This search finds the biaxial strain in its plane that brings the ionisation energy of PtSe2 (single layer) to 5.745 eV, with a tolerance of 0.007 eV. All runs were done with PBEsol in SIESTA. Keep in mind that the calculations are available at -0.75, 0, +0.75 and +1.5 % and at no other settings.

We start at 0 %. This gives 5.668 eV. Too low. One run is not enough to know which way to go, so the next run is at -0.75 %. It gives 5.601 eV. The last two runs suggest, by a straight line, a setting of about +0.86 %. At +0.75 %, the closest available, the result is 5.732 eV. Since the last step moved toward the target without reaching it, we go further, to +1.5 %, and obtain 5.765 eV. Neither +0.75 % nor +1.5 % gives a result within the tolerance, although the target of 5.745 eV falls between them and no setting lies in between. The nearer one is +0.75 %, with 5.732 eV. Linear interpolation suggests the target would be reached at about +1.05 %.